Let us ask at what shear strain between [001] and [100] the mean nearest-neighbour distance of Si3Ge (Pmc2_1) equals 2.3577 Å, allowing a tolerance of 0.0005 Å. The answer comes from calculations with Tersoff, made in LAMMPS 22 Jul 2025. Only a discrete set of settings can be examined here, namely 0, +2.25, +4.5 and +6.75 %.

Starting at 0 %, we find 2.3647 Å. The first run used a setting at one end of the available range, and its value came out too high. Only the settings on one side of it therefore remain, and the next is +4.5 %, which gives 2.3578 Å. This is close enough to the target, and no further run is needed.